Determination of the biaxial strain in the (110) plane at which AlBN2 (P-4m2) attains a target minimum direct gap

The aim was to find the biaxial strain in the (110) plane for which the minimum direct gap of AlBN2 (P-4m2) equals 2.865 eV to within 0.020 eV. To this end, PBEsol calculations were run with VASP. Only the settings -2, -1, 0, +1 and +2 % can be used for the runs.

Initially, 0 % was used, and 2.922 eV was obtained. With the value above the target and only one run available, a second point was required. At +2 %, 2.932 eV was obtained. Since the change moved the result away from the target, the setting was taken to the other side, to -1 %. It yielded 2.834 eV. Between -1 % and 0 %, which are neighbours among the available settings, the target of 2.865 eV is passed, but neither of their results falls within the tolerance. The result closest to the target is that of -1 %, with 2.834 eV. By a straight line between the two results, the target would be reached at about -0.6 %.

In the table below, each run described above is given in the order of execution.

```
strain (%)  minimum direct gap (eV)
0                             2.922
2                             2.932
-1                            2.834
```